### Value of the strain along [001] under uniaxial stress for a chosen transverse strain in Cu2ZnSnS4 (I-42m)

At which strain along [001] under uniaxial stress does the transverse strain of Cu2ZnSnS4 (I-42m) reach 0.3 %, within 0.1 %? MACE-MPA-0+D3(BJ) calculations in MACE answer this. Calculations are available only at the following settings: -1.6, -0.8, +0.8 and +1.6 %.

A first run is made at +1.6 %. It gives -0.7 %.

Because a crystal that is stretched in one direction usually shrinks across it and the value so far is too low, -0.8 % is the setting to try next. It gives 0.3 %.

With this value inside the tolerance, the search is complete after two runs.